Selecting from crystals that contain tungsten by shear modulus

The question is which of 11 crystals that contain tungsten has a shear modulus of 116.64 GPa, within 5.00 GPa. The shear modulus is calculated with PET-OMat-S in UPET, one candidate at a time. Earlier calculations give the volume per atom of each candidate, as listed in the table below.

```
candidate   structure  volume per atom (Å³)
HfNb2WSi4          Pm                  15.6
V2ReW         Heusler                  14.3
ZrWC2          P4/mmm                  11.6
WSiGe          P4/nmm                  14.6
Nb2WCN2          Amm2                  11.0
Al2Ru3W3Si        P-6                  14.7
WMoPb2O8          I-4                  15.6
NbWSi4           F222                  14.2
NbW4Si7Ge3         Cm                  14.4
Ta5WC6           C2/m                  11.1
PdW2B2           Immm                  11.5
```

Since earlier results for crystals that contain tungsten mostly pair a larger volume per atom with a lower shear modulus, the search is steered accordingly.

First, V2ReW is calculated, giving 99.50 GPa.

This result is too low, so a crystal with a smaller volume per atom is taken next: NbWSi4, with a volume per atom of 14.2 Å³. It gives 117.72 GPa.

The crystal sought is thus found, its value meeting the target of 116.64 GPa within the tolerance.